**Selecting one of the crystals of space group Pa-3 by its volume per atom**

Calculations with MACE-MPA-0 in MACE search 14 crystals of space group Pa-3 for a volume per atom of 15.05 Å³, within 0.70 Å³. One candidate is calculated at a time. Each candidate's mean atomic mass is known beforehand, as listed below.

```json
[
  {"candidate": "RuS2", "mean atomic mass (u)": 55.06},
  {"candidate": "MgO2", "mean atomic mass (u)": 18.77},
  {"candidate": "PtSb2", "mean atomic mass (u)": 146.20},
  {"candidate": "PbO2", "mean atomic mass (u)": 79.73},
  {"candidate": "PdS2", "mean atomic mass (u)": 56.85},
  {"candidate": "PdTe2", "mean atomic mass (u)": 120.54},
  {"candidate": "PdSe2", "mean atomic mass (u)": 88.12},
  {"candidate": "GaHO2", "mean atomic mass (u)": 25.68},
  {"candidate": "FeSe2", "mean atomic mass (u)": 71.26},
  {"candidate": "ZnSb2", "mean atomic mass (u)": 102.97},
  {"candidate": "PdSb2", "mean atomic mass (u)": 116.65},
  {"candidate": "PdAs2", "mean atomic mass (u)": 85.42},
  {"candidate": "AlHO2", "mean atomic mass (u)": 15.00},
  {"candidate": "SnS2", "mean atomic mass (u)": 60.94}
]
```

The search was guided by earlier results for crystals of space group Pa-3. In these, the volume per atom is mostly larger where the mean atomic mass is higher.

1. The first calculation, for GaHO2, gives 7.72 Å³.
2. This is too low. A crystal with a higher mean atomic mass is next. This is FeSe2, with a mean atomic mass of 71.26 u. It gives 15.92 Å³.
3. From the last two results, a linear estimate gives a mean atomic mass of about 66.42 u. The next candidate is SnS2, with 60.94 u. It gives 21.92 Å³.
4. For SnS2, the value went the wrong way. So the mean atomic mass alone does not decide the result. The search goes on. Since the value exceeds the target, a candidate with a lower mean atomic mass is chosen, namely RuS2 (55.06 u). The calculation yields 15.32 Å³.

This crystal is the one sought. The search needed four runs in total.